At what shear strain between [0001] and [1-100] does the mean nearest-neighbour distance of NbCoSi (P-62m) come to 2.4214 Å, within 0.0005 Å? This is settled by calculations with PBEsol in CP2K. Calculations are available only at 0, +1.12, +2.25 and +3.38 %.

A first calculation at 0 % gives 2.4246 Å. The value from the first run, made at an extreme setting, exceeds the target. With the search thus confined to one side, +2.25 % follows and gives 2.4189 Å.

Drawn through the last two runs, a straight line meets the target at about +1.3 %. The next run is at +1.12 %, the nearest setting, and gives 2.4217 Å. This lies within the tolerance, and the search ends after three runs.